To find a crystal among 11 crystals of space group P3m1 whose maximum zone-centre phonon frequency without LO shift equals 605.3 cm⁻¹ within 20.0 cm⁻¹, we calculated the maximum zone-centre phonon frequency without LO shift candidate by candidate using PBE in CP2K. The table below lists the volume per atom of each candidate, as known from earlier calculations.

| candidate | volume per atom (Å³) |
|---|---|
| Zr2HfCN2 | 12.4 |
| WMoN2 | 11.9 |
| GaInSb2 | 33.7 |
| BaHfS3 | 25.7 |
| Ca2SbCl | 34.8 |
| YInO3 | 13.4 |
| In2SbP | 31.6 |
| LaLuO3 | 15.0 |
| AlGaInAs3 | 25.7 |
| AlB2PN2 | 9.6 |
| Ga2SbAs | 27.2 |

Earlier results for crystals of space group P3m1 link a larger volume per atom to a lower maximum zone-centre phonon frequency without LO shift in most cases, and this tendency served as a guide in choosing among them. The search started with LaLuO3, whose maximum zone-centre phonon frequency without LO shift comes out as 512.7 cm⁻¹. This is below the target, so we turned to a crystal with a smaller volume per atom, namely WMoN2 (11.9 Å³), which gives 717.4 cm⁻¹. A straight line through the last two results puts the target at a volume per atom of about 13.6 Å³. Of those left, YInO3 comes nearest (13.4 Å³), and it gives 484.1 cm⁻¹. The value falls short of the target, and we therefore selected Zr2HfCN2, whose volume per atom of 12.4 Å³ is smaller. Its calculation gives 591.6 cm⁻¹. Its value matches the target of 605.3 cm⁻¹ within the tolerance, so this is the crystal that was sought.